# Screening crystals that contain sulfur for a given mean nearest-neighbour distance

Which of 15 crystals that contain sulfur has a mean nearest-neighbour distance of 2.9051 Å, within 0.0300 Å? We calculate the mean nearest-neighbour distance one candidate at a time with MACE-MPA-0 in MACE.

The mean atomic masses of the candidates, known in advance, are:

```
candidate  structure  mean atomic mass (u)
ZrHfTi2S8       Pmm2                    52
LaNd3S4        Pm-3m                    87
BaAg2SnS4       I222                    75
CdZnS2           R3m                    60
CoNiPbS4          Cm                    65
Zr3HfS8         R-3m                    59
Pb4TeSeS2      I-4m2                   137
BaCd3S4        Pm-3m                    75
Na4SeSO8        F222                    24
Cr4AlAgS8      F-43m                    43
GaCuS2          P3m1                    49
Pd2TeS3         P2_1                    73
InS           I4/mcm                    73
ZnS2            Pa-3                    43
Na3Bi2PS6      P-3m1                    59
```

Candidates are chosen using a trend seen in earlier results for crystals that contain sulfur. Those with a higher mean atomic mass mostly show a larger mean nearest-neighbour distance.

The first result, for Na3Bi2PS6, is 2.7920 Å. The value is short of the target, so we pick CoNiPbS4, whose mean atomic mass is higher at 65 u. The calculation gives 2.2533 Å. Against the rule of thumb, CoNiPbS4 took the value further from the target. The mean atomic mass alone does not decide the outcome, and we go on. To raise the value, the next candidate has a higher mean atomic mass. This is Pb4TeSeS2 at 137 u, giving 3.0122 Å. Too high. The next choice is LaNd3S4, whose mean atomic mass of 87 u is lower, and its result is 2.8928 Å. This is within the tolerance, so this crystal is the one sought.